We search 8 crystals that contain scandium for an elastic constant C44 of 50 GPa, within 4 GPa, calculating one candidate after another with PET-MAD-S 1.6 in UPET 0.3.1.

The table shows the formation energy of every candidate, taken from earlier calculations.

\begin{tabular}{lrr}
\hline
candidate & structure & formation energy (eV/atom) \\
\hline
YSc2InAs4 & I4/mmm & -1.1939 \\
YSc2InP4 & I4/mmm & -1.2388 \\
LiSc2Ga2 & P4/mbm & -0.5176 \\
YSc2N3 & P-3m1 & -2.0983 \\
YSc2InN4 & I4/mmm & -1.5413 \\
ScCuSn & half-Heusler & -0.5909 \\
LaScInN3 & I4mm & -1.1340 \\
Sc4AlN5 & I4/m & -2.0110 \\
\hline
\end{tabular}

In earlier results for crystals that contain scandium, the elastic constant C44 was mostly lower where the formation energy was higher. This tells us which candidate to try next.

The first calculation, for YSc2InP4, gives an elastic constant C44 of 36 GPa.

Too low, which points to a lower formation energy. Sc4AlN5, at −2.0110 eV/atom, gives 179 GPa.

Too high, which points to a higher formation energy. YSc2InN4, at −1.5413 eV/atom, gives 127 GPa.

After three runs, the picture is this: the rule points to a formation energy somewhere from −1.5413 eV/atom to −1.2388 eV/atom, and we have no untried candidate inside that range. The nearest result came from YSc2InP4, with 36 GPa.